### Finding a target density for TaVTe8 (P422) by varying the share of Te replaced by Se

Using PBE in VASP, we calculate the density of TaVTe8 (P422) at several settings of the share of Te replaced by Se, looking for the one that gives 6.789 g/cm³ within 0.020 g/cm³. Runs are available at 0, 37.5, 50, 87.5 and 100 % and at no other settings.

Our starting point is 100 %, which gives 6.370 g/cm³. The value from the first run, made at the end of the range, is too low. The remaining settings all lie on one side, so 87.5 % comes next. It yields 6.475 g/cm³. A straight line through the last two runs reaches the target at about 50 %. The nearest available setting is 50 %, which gives 6.731 g/cm³. The straight line through our last two points crosses the target near 42 %. Running at 37.5 %, the closest setting, gives 6.787 g/cm³. This lies within the tolerance, so we are done.

Below is the full list of runs from the steps above, kept in the order in which they were made.

| share replaced (%) | density (g/cm³) |
|---|---|
| 100 | 6.370 |
| 87.5 | 6.475 |
| 50 | 6.731 |
| 37.5 | 6.787 |